Selecting from films with (001) faces by ionisation energy

Which of 16 films with (001) faces has an ionisation energy of 5.3 eV, within 0.1 eV? We calculate the ionisation energy with PBEsol in the unnamed code, one candidate at a time.

Earlier calculations give the mean nearest-neighbour distance of each candidate:

| candidate | crystal structure | film | mean nearest-neighbour distance (Å) |
|---|---|---|---|
| GeTe(001) | P4/nmm | 17.7 Å | 2.80 |
| TaAlO4(001) | C2/m | 18.4 Å | 1.87 |
| ZrSeO(001) | P2_13 | 5.8 Å | 2.15 |
| PbS(001) | rock salt | 8.9 Å | 2.85 |
| CdO(001) | P4_2/mnm | 7.2 Å | 2.10 |
| Bi2SO2(001) | Pnnm | 7.6 Å | 2.28 |
| Na2Li3Br5(001) | – | 14 Å, Na at the surface | 2.70 |
| GeO2(001) | P4_12_12 | 7.2 Å | 1.71 |
| HfO2(001) | Pbca | 10.1 Å | 2.03 |
| Ti3S2O4(001) | – | 7 Å, S at the surface | 2.01 |
| MoPbO4(001) | I4_1/a | 6.0 Å | 1.89 |
| GaInO3(001) | C2/m | 5.9 Å | 1.89 |
| PbSe(001) | – | 9 Å, Pb at the surface | 2.96 |
| LaRhO3(001) | Pnma | 10.9 Å | 2.08 |
| Ba2CuP2O8(001) | C2/m | 6.6 Å | 1.73 |
| TaInSe2S2(001) | P2_1/c | 9.5 Å | 2.44 |

In films with (001) faces, a larger mean nearest-neighbour distance usually comes with a lower ionisation energy, according to earlier results. The search relies on this.

For CdO(001), the first candidate, the calculation gives 5.9 eV. The result exceeds the target. We move to a larger mean nearest-neighbour distance and pick TaInSe2S2(001) (2.44 Å), which gives 4.7 eV. From a straight line through the last two points, the target falls at a mean nearest-neighbour distance of about 2.27 Å. We take Bi2SO2(001) (2.28 Å), the nearest one left, and get 5.0 eV. A straight line through the last two results puts the target at a mean nearest-neighbour distance of about 2.12 Å. Of the remaining candidates, ZrSeO(001) comes closest (2.15 Å) and gives 5.3 eV. This crystal is the one the search looks for, and the search ends after four runs.